**Finding the pressure at which CeGd3O4 (Amm2) reaches a target lattice parameter a**

We look for the pressure at which CeGd3O4 (Amm2) has a lattice parameter a of 3.72 Å. A difference of 0.01 Å is allowed. The runs use PBE in the unnamed plane-wave code. We can only run the calculation at 0, 5, 10 and 15 GPa. No other settings are available.

We start at 0 GPa. The result is 3.83 Å. The last run gives a value that is too high. The next setting follows from the fact that pressure usually shortens the lattice parameters. It is 10 GPa, and it gives 3.72 Å. The value matches 3.72 Å within the tolerance, and no further run is needed.